The task is to find the share of As replaced by P at which the lattice parameter a of BAs (wurtzite) reaches 3.18 Å, within 0.01 Å. Calculations with PBEsol in the unnamed code answer it. The search is limited to 0, 25, 50, 75 and 100 %. Runs cannot be made at any other setting.

At 50 %, the first calculation gives 3.27 Å. The value is too high. With only one run, the right direction is unclear. The second run, at 100 %, gives 3.18 Å. This is within the tolerance. The search ends.